Calculations with Quantum ESPRESSO 7.5 at the PBE level were used to find the share of Al replaced by Ga for which the mean nearest-neighbour distance of Al3InO6 (R3) lies within 0.0030 Å of 1.9754 Å. I could run the calculations only at the following settings: 0, 33.3, 66.7 and 100 %.

I began at 66.7 %, which gave 1.9549 Å. The value was too low. Since one run alone does not indicate the direction, a second run followed at 33.3 %, giving 1.9386 Å. The last step went the wrong way, so I moved to 100 %, on the other side, which gave 1.9753 Å. The result meets the target of 1.9754 Å within the tolerance, which ended the search after three runs.